I searched 9 crystals of space group R3m that contain nitrogen for a minimum optical phonon frequency of 150.6 cm⁻¹, allowing 2.0 cm⁻¹. The calculations were made with LDA in VASP 6.6.1, one candidate after another. From earlier calculations, the bulk modulus of every candidate is already known. The values are as follows.

```
candidate,bulk modulus (GPa)
YSc2AlN4,220.3
MgSnN2,130.5
ZnGeN2,177.4
AlBSbN,120.7
B2PN,231.3
Al2PN,118.1
AlBAsN,159.3
ZnSiN2,199.3
MgGeN2,149.5
```

The search was guided by a trend seen in earlier results for crystals of space group R3m that contain nitrogen, namely that a higher bulk modulus mostly comes with a higher minimum optical phonon frequency.

For ZnSiN2, the first candidate, the result was 168.5 cm⁻¹. That is too high, so I took a crystal with a lower bulk modulus next: AlBAsN, with a bulk modulus of 159.3 GPa. It gave 153.5 cm⁻¹. Joining the last two results by a straight line suggests a bulk modulus of about 151.6 GPa. I took MgGeN2 (149.5 GPa), the nearest of those left, and obtained 152.5 cm⁻¹. This is the crystal sought. The search took three runs in total.